Among 15 crystals that contain nitrogen, we look for one with a density of 4.22 g/cm³, to within 0.10 g/cm³. Each candidate is calculated in turn with LDA, using CP2K 2026.2. The following table shows the mean atomic mass, which is known for every candidate.

| candidate | mean atomic mass (u) |
|---|---|
| Ga3B2P4N (R3m) | 36.87 |
| Al3BSb2N2 (Pm) | 45.41 |
| GaB3AsN3 (Cm) | 27.39 |
| FeTe2C2N2 (C2/m) | 51.87 |
| ZrPbAsN (P3m1) | 96.84 |
| AlB3N4 (P3m1) | 14.43 |
| YSc6N7 (R-3m) | 32.62 |
| Sc6GaInN8 (C2/m) | 35.40 |
| In2BrN (P-6m2) | 80.89 |
| Si5GeN8 (Cc) | 23.22 |
| Al2Ga3P2N3 (R3m) | 36.71 |
| Ga2In2As3N (Pm) | 75.98 |
| Sc2AlN3 (P-3m1) | 26.49 |
| B4P3N (P-43m) | 18.77 |
| AlIn2SbN2 (I-4m2) | 67.73 |

For crystals that contain nitrogen, earlier results suggest that where the mean atomic mass is higher, the density is mostly higher as well. That points us toward the next candidate. The search begins with Ga2In2As3N, whose density turns out to be 5.91 g/cm³. Too high. The next candidate, Ga3B2P4N, has a lower mean atomic mass of 36.87 u and gives 4.19 g/cm³. With this crystal the target of 4.22 g/cm³ is met, and the search ends after two runs.